A crystal with an interlayer binding energy of 0.400 J/m² within 0.007 J/m² is sought among 8 sheets that contain tellurium. The calculations, performed one candidate at a time, employ rVV10 in the unnamed code.

The following table gives the layer spacing of the candidates, taken from previous calculations.

| candidate | form | layer spacing (Å) |
|---|---|---|
| WTeSe | turned 180°, Se over a hollow | 6.9632 |
| BiSbTeSe2 | turned 180°, Se over Se | 10.8889 |
| GePbTeSe2 | parallel, Se over Te | 9.9901 |
| As2Te2S | turned 180°, Te over S | 9.7905 |
| GaGeSbTe4 | parallel, Te over Te | 14.7593 |
| GeBi2Te3Se | parallel, Se over Bi | 14.4200 |
| SnBiSbTe4 | parallel, Te over Bi | 14.4493 |
| SnSb2Te4 | parallel, Te over Te | 15.1228 |

The choice of the next candidate is informed by earlier results for sheets that contain tellurium, in which the interlayer binding energy tends to be lower where the layer spacing is larger.

Calculation of the interlayer binding energy of GeBi2Te3Se, the first candidate, gives 0.354 J/m².

This result is too low, so a crystal with a smaller layer spacing is chosen next: BiSbTeSe2, with a layer spacing of 10.8889 Å. It gives 0.230 J/m².

The result for BiSbTeSe2 moved away from the target, contrary to the rule of thumb, indicating that the layer spacing is not the only factor. The search continues. With the result too low, WTeSe is selected for its smaller layer spacing (6.9632 Å). Its calculated value is 0.402 J/m².

This crystal is therefore the one sought, and the search ends after three runs.